Screening crystals of three elements by elastic constant C12

The question: which of 12 crystals of three elements has an elastic constant C12 of 37 GPa, within 5 GPa? We calculate the elastic constant C12 with PBEsol in CP2K, one candidate at a time. From earlier calculations we already know the mean nearest-neighbour distance of each candidate:

| candidate | mean nearest-neighbour distance (Å) |
|---|---|
| Ge4Te3Se (R3m) | 2.76 |
| TaCoSi (half-Heusler) | 2.41 |
| HfCdN2 (P3m1) | 2.17 |
| Sc2Pd2Pb (P4/mbm) | 2.82 |
| Li2InCd (F-43m) | 2.89 |
| WSiO4 (I-4m2) | 1.82 |
| HfZn2Ga (P4/mmm) | 2.79 |
| CdHg2S3 (I-4m2) | 2.55 |
| CaRu4Sb12 (Im-3) | 2.70 |
| Ge7Te6Se (R3) | 2.79 |
| ScInO3 (P3m1) | 2.12 |
| ScNiSb (half-Heusler) | 2.63 |

We can use a trend from earlier results. For crystals of three elements, the elastic constant C12 is mostly lower where the mean nearest-neighbour distance is larger.

The first candidate is CaRu4Sb12, and its elastic constant C12 comes out as 54 GPa. That is too high, so next we take a crystal with a larger mean nearest-neighbour distance: Sc2Pd2Pb, whose mean nearest-neighbour distance is 2.82 Å. It gives 81 GPa. The result for Sc2Pd2Pb moved away from the target, against the rule of thumb, so the mean nearest-neighbour distance is not all that counts. We carry on with the search. Since the result is above the target, we pick Li2InCd, with a larger mean nearest-neighbour distance of 2.89 Å. Result: 36 GPa. So this is the crystal we wanted, and the search ends here.